The question is at which biaxial strain in the (001) plane the band gap of SnSiO4 (Pc) reaches 3.19 eV, within 0.01 eV. Calculations with r2SCAN in VASP answer it. Calculations can be performed at -2, -1, 0, +1 and +2 % and at no other setting.

At 0 %, the first run gives 3.27 eV.
This is above the target. A second point is needed to see the trend. It is taken at +1 % and gives 3.19 eV.
The setting +1 % gives 3.19 eV. The target is met after two runs.